Goal: find which of 12 crystals that contain aluminium has a phonon-limited resistivity at 300 K of 23.3 μΩ cm, within 0.6 μΩ cm. We calculate the phonon-limited resistivity at 300 K one candidate at a time with r2SCAN in the unnamed code. Each candidate's Drude plasma energy is known from previous calculations and listed below.

```
candidate	Drude plasma energy (eV)
AlRu2Si (P4/mmm)	6.67
Al3Ru2 (I4/mmm)	4.42
Al2SbP (R-3m)	6.41
TaAl2Cu (P4/mmm)	5.11
TaAlCoPt (P4mm)	4.59
LiAl3 (Cu3Au type)	8.79
Sc3AlN (Pm-3m)	3.10
Ti2AlC (R-3m)	3.75
AlCuPt2 (P4/mmm)	4.36
Al2CoRu (Heusler)	5.94
Al3NiCuRu (P4mm)	5.33
Al2CoCu (Heusler)	6.29
```

In earlier results for crystals that contain aluminium, those with a higher Drude plasma energy mostly showed a lower phonon-limited resistivity at 300 K. So we lean on the Drude plasma energy when choosing.

The first run is Al2SbP, giving 20.3 μΩ cm. Too low, so we chose Al3NiCuRu, with a lower Drude plasma energy of 5.33 eV. It gives 12.7 μΩ cm. That went the wrong way for Al3NiCuRu. Drude plasma energy clearly isn't the whole story, but the search goes on. As the result falls short of the target, Sc3AlN, with a lower Drude plasma energy of 3.10 eV, is calculated next and gives 22.9 μΩ cm. Sc3AlN meets the target with 22.9 μΩ cm, after three runs.